For Ba2ZrTiO6 (P4/mmm), the question is which strain along [001] under uniaxial stress gives a mean nearest-neighbour distance of 2.169 Å, with a tolerance of 0.001 Å. The runs use PET-MAD-S 1.6+D3(BJ) in UPET 0.3.1. Calculations are available only at -2, -1, 0, +1 and +2 %.

The search begins at +1 %, which gives 2.181 Å. The value found up to this point is too high. Stretching a crystal usually moves its atoms apart, so the search moves to -1 %, where the result is 2.175 Å. On a straight line through the last two runs, the target falls at roughly -3.0 %. The next run is therefore at -2 %, which gives 2.169 Å. The result is within the tolerance, and with that the search is complete after three runs.